Which of 13 crystals of space group I4/mcm has a shear modulus of 114.91 GPa, within 4.00 GPa? Candidates are calculated one by one with PET-OMat-S in UPET.

For each candidate, volume per atom is already known from earlier calculations:

```
candidate  volume per atom (Å³)
Ta2Ni                      15.6
GaTlTe2                    32.5
La3In4Cl                   28.5
CoMo2                      14.0
Ta2Ag                      18.2
VMo4Si2Ge                  14.4
Th2Zn                      27.2
CuIr2                      13.9
CoPb2                      21.8
KPb2Br5                    33.9
PtPb2                      24.5
CuSi2                      14.0
CrFe4SiB2                   9.8
```

Earlier results on crystals of space group I4/mcm show a trend: where volume per atom is larger, shear modulus is mostly lower. Candidates are chosen with this in mind.

Starting point PtPb2, result 12.73 GPa.

This lies below the target. A crystal with a smaller volume per atom is tried next: CrFe4SiB2, at 9.8 Å³. The result is 116.58 GPa.

Match found after two runs: this is the crystal that was sought.